At what biaxial strain in the (001) plane does the strain normal to the plane of B3AsN2 (I-4m2) reach 1.052 %, within 0.100 %? Calculations with PET-MAD-S 1.6 in UPET answer this. The choice of settings is fixed. Calculations can be done at -1.6, -0.8, +0.8 and +1.6 %, and at no other values.

Run one is at +0.8 %. It yields -0.490 %. We know that a crystal that is stretched in a plane usually gets thinner across it. The current value is too low. This points to -0.8 % as the next setting. The result is 0.535 %.

A straight line through the last two runs reaches the target near -1.61 %. The closest available setting is -1.6 %. It gives 1.108 %. The result matches 1.052 % within the tolerance. We stop here.